The question addressed here is which of 12 crystals that contain antimony has a band gap of 2.87 eV, within 0.04 eV. The band gap is calculated for one candidate at a time with PBEsol in the unnamed code. For each candidate the mean nearest-neighbour distance is known from prior calculations, as set out below.

```
candidate,structure,mean nearest-neighbour distance (Å)
Li2NbSbO6,R-3,1.97
Al2GaSbAsP,P1,2.43
SrSbO3,cubic perovskite,2.26
Ga7Sb4As3,Cm,2.52
V2Fe2BiSb,P-4m2,2.50
B6SbP5,P31m,1.98
ScHfSb,P4/nmm,2.92
Al4GaSb5,I-4,2.66
Na4Mg4Sb3P,Cm,2.79
InAuPdSb,P3m1,2.74
Al2SbP,R3m,2.45
CuAgSb2,P-3m1,2.70
```

For crystals that contain antimony, the band gap has been found in most cases to decrease as the mean nearest-neighbour distance increases, which informs the selection of the next candidate.

The first candidate is Al2GaSbAsP, and its band gap comes out at 1.06 eV. Since the value falls short of the target, the search turns to a crystal with a smaller mean nearest-neighbour distance, namely Li2NbSbO6 (1.97 Å). The result is 2.86 eV. This crystal is therefore the one sought, and the search concludes.